### Which share of Zn replaced by Hg brings ZnSe (zinc blende) to the wanted Young's modulus

To find the share of Zn replaced by Hg at which the Young's modulus of ZnSe (zinc blende) comes to 63.7 GPa (within 2.0 GPa), I did a series of PBEsol calculations with VASP 6.6.1. Keep in mind that the calculations can only be done at 0, 25, 50, 75 and 100 %.

First I tried 75 % and got 45.4 GPa. It came out too low. To find out which way to go, I ran 50 % as well and got 52.8 GPa. The step was in the right direction but too short, so the next run was at 0 %, giving 76.1 GPa. A straight line through the last two runs reaches the target at about 27 %. The nearest setting available is 25 %, which gave 62.5 GPa. This lands close enough to the target of 63.7 GPa, and the search ended after four runs.